### Finding the shear strain between [1-100] and [0001] that gives FePd (NiAs type) a chosen mean nearest-neighbour distance

I want to find the shear strain between [1-100] and [0001] at which FePd (NiAs type) has a mean nearest-neighbour distance of 2.6583 Å, within 0.0030 Å. For this I use PET-OMat-S in UPET 0.3.1. Keep in mind that the only settings I am able to compute are 0, +1.8, +3.6 and +5.4 %.

My first calculation is at 0 %. It gives 2.6775 Å. My first run used a setting at one end of the range, and the value came out too high. That leaves settings on one side only, so I try +3.6 % next, which gives 2.6398 Å.

A linear estimate based on the last two runs points to about +1.8 %. At +1.8 %, the nearest available setting, the result is 2.6581 Å. This is near enough to 2.6583 Å, and the search is finished.